# Finding the share of In replaced by Ga that gives InS (single layer) a chosen film height

The aim is to find the share of In replaced by Ga at which InS (single layer) has a film height of 4.765 Å, to within 0.050 Å. Each trial setting is calculated with PBEsol using GPAW. Runs are available at 0, 25, 50, 75 and 100 % and at no other settings.

The search opens with a run at 25 %, which gives 5.147 Å. The result is too high, but a single run says nothing about which way to go. A second run at 0 % gives 5.156 Å. Because the last step moved the result away from the target, we go the other way, to 50 %. The result is 4.957 Å. The linear estimate from the last two runs is about 98 %. The nearest setting we can use is 100 %, and it gives 4.653 Å. Fitting a straight line through the last two runs, we expect the target near 82 %. The closest setting available is 75 %, and there the result is 4.908 Å. The target of 4.765 Å is bracketed by the results of the adjacent settings 75 % and 100 %, and neither result lies within the tolerance. This ends the search without a match. The best available is 100 %, with 4.653 Å, while a straight line between the two results gives about 89 % as the setting that would reach the target.